We searched 12 crystals that contain aluminium for a band gap of 1.864 eV (within 0.070 eV). The band gap of each candidate was computed in turn with LDA in GPAW 26.7.0. Before the calculations reported here, each structure was relaxed with r2SCAN. Below, the candidates are listed together with their known mean atomic mass.

\begin{tabular}{lrr}
\hline
candidate & structure & mean atomic mass (u) \\
\hline
Ta3AlC2 & P6\_3/mmc & 99.0 \\
AlGa5SbAs5 & P2 & 72.7 \\
Al8FeRuOs2 & Pm & 62.8 \\
Al5InAs5P & Cm & 54.6 \\
TiAlAu & P6\_3/mmc & 90.6 \\
Al3SbAs2 & C222 & 58.8 \\
La2Al4Cu3Ag3 & Amm2 & 75.0 \\
Al2SbAs & P3m1 & 62.7 \\
AlInAs2 & P-3m1 & 72.9 \\
ScAlGa3InN6 & R3 & 40.0 \\
Al2TeS2 & I4\_1md & 49.1 \\
SrAlSnH & P3m1 & 58.6 \\
\hline
\end{tabular}

For crystals that contain aluminium, earlier results indicate that the band gap is mostly smaller where the mean atomic mass is higher. We rely on this when choosing candidates.

The first candidate is SrAlSnH, with a band gap of 0.611 eV.

To bring the result up, we pick a crystal with a lower mean atomic mass, namely ScAlGa3InN6 (40.0 u), and obtain 1.847 eV.

This is within the tolerance of the target value, so this crystal is the one we were looking for, found after two runs.